Looking through crystals that contain hydrogen for a crystal of the right minimum direct gap

Among 13 crystals that contain hydrogen, the goal is a minimum direct gap of 2.980 eV, within 0.100 eV. Candidates are calculated individually with PBE using ABINIT 10.8.3.

Here is the mean atomic mass of every candidate, which is already available.

| candidate | mean atomic mass (u) |
|---|---|
| CaH2 (Pnma) | 14 |
| ZnHF (half-Heusler) | 28 |
| YH3 (ReO3 type) | 23 |
| BaH2 (fluorite) | 46 |
| Li4H3ClO3 (P2_1/m) | 10 |
| LiHS (Ama2) | 13 |
| CaHF (half-Heusler) | 20 |
| CaHBr (P6_3/mmc) | 40 |
| Cs3HBr2 (P-6m2) | 93 |
| RbH (rock salt) | 43 |
| HfWH2O6 (R-3) | 46 |
| MgH2 (rutile) | 9 |
| LiNb2HO6 (R3) | 29 |

In crystals that contain hydrogen, the mean atomic mass and minimum direct gap have tended to move in opposite directions in earlier results: a higher mean atomic mass mostly means a smaller minimum direct gap. That guides the search. The first candidate is CaH2, with a minimum direct gap of 3.715 eV. Since the result is too high, I moved to a crystal with a higher mean atomic mass, namely LiNb2HO6 (29 u), which gives 3.277 eV. Drawing a straight line through the last two points, the target corresponds to a mean atomic mass near 39 u. The nearest remaining crystal is CaHBr (40 u), which gives 3.476 eV. Against the trend, CaHBr ends up further from the target. That means the mean atomic mass does not account for everything. Since the result is too high, I moved to a crystal with a higher mean atomic mass, namely BaH2 (46 u), which gives 2.099 eV. The linear estimate from the last two results is a mean atomic mass of roughly 42 u. RbH, with 43 u, is the closest of those left, and its result is 2.944 eV. This crystal matches the target within tolerance, which ends the search.